**A crystal with the chosen electron affinity among films with (001) faces**

The question is which of 10 films with (001) faces has an electron affinity of 3.438 eV, within 0.100 eV. The electron affinity is calculated for one candidate at a time with PBE in GPAW 26.7.0. For each candidate, the table below lists the band gap from earlier calculations.

| candidate | crystal structure | film | band gap (eV) |
|---|---|---|---|
| MgZnCdO3(001) | – | 9 Å, Cd at the surface | 0.21 |
| Ag2Te(001) | P2_1/c | 7.7 Å | 0.50 |
| Ge(001) | P4_32_12 | 5.3 Å, H-capped | 1.78 |
| BaF2(001) | Pnma | 12.0 Å | 5.83 |
| WPbO4(001) | I4_1/a | 12.2 Å | 3.22 |
| CaSe(001) | rock salt | 17.9 Å | 2.19 |
| KNaTe(001) | Pnma | 9.4 Å | 1.80 |
| NaVO3(001) | C2/c | 8.4 Å | 2.92 |
| CdSnO3(001) | Pnma | 5.6 Å | 0.89 |
| PbTe(001) | rock salt | 6.6 Å | 1.22 |

For films with (001) faces, earlier results suggest that a larger band gap mostly goes with a smaller electron affinity, and the choice of candidates follows this.

Ag2Te(001) is calculated first and gives 3.900 eV. Too high, so I pick PbTe(001), whose band gap is larger at 1.22 eV. Its result is 3.339 eV. With this, the crystal that meets the target of 3.438 eV is found, and the search ends.